In this example we have 9 cadmium-doped crystals and want to find one whose gap between filled and empty levels is 5.881 eV, within 0.200 eV. The gap between filled and empty levels is calculated for one candidate at a time, using HISS in the unnamed plane-wave code. Before we start, it helps to look at what earlier calculations tell us. The following table gives the distance to the site's neighbours for each candidate.

| candidate | crystal structure | defect | mean distance to neighbours (Å) |
|---|---|---|---|
| MgHg3Te4 | I-42m | Cd-doped, cell of 32 atoms | 2.823 |
| ZnGa2S4 | P-42m | Cd-doped, cell of 28 atoms | 2.493 |
| Zn3Hg2Se5 | R3m | Cd-doped, cell of 30 atoms | 2.639 |
| MgHgS2 | Cm | Cd-doped, cell of 32 atoms | 2.527 |
| Mg2GeO4 | spinel | Cd-doped, cell of 56 atoms | 2.212 |
| Zn2Sn2SbAs3 | C2 | Cd-doped, cell of 32 atoms | 2.650 |
| ZnGeSb2 | I-42d | Cd-doped, cell of 32 atoms | 2.751 |
| TiZnO3 | R-3 | Cd-doped, cell of 40 atoms | 2.247 |
| Cu2HgGeS4 | Pmn2_1 | Cd-doped, cell of 32 atoms | 2.537 |

Earlier results for cadmium-doped crystals show that those with a larger distance to the site's neighbours mostly have a smaller gap between filled and empty levels, and we can use this to guide our choice.

To get started, we calculate Cd-doped ZnGa2S4 and obtain 3.694 eV. This is too low, so we next try a crystal with a smaller distance to the site's neighbours: Cd-doped TiZnO3, whose distance to the site's neighbours is 2.247 Å. It gives 5.644 eV. Estimate by straight line: distance to the site's neighbours ≈ 2.217 Å. Next Cd-doped Mg2GeO4 (2.212 Å): 5.972 eV. That is close enough to 5.881 eV, which makes this crystal the one we wanted. We needed three runs to find it.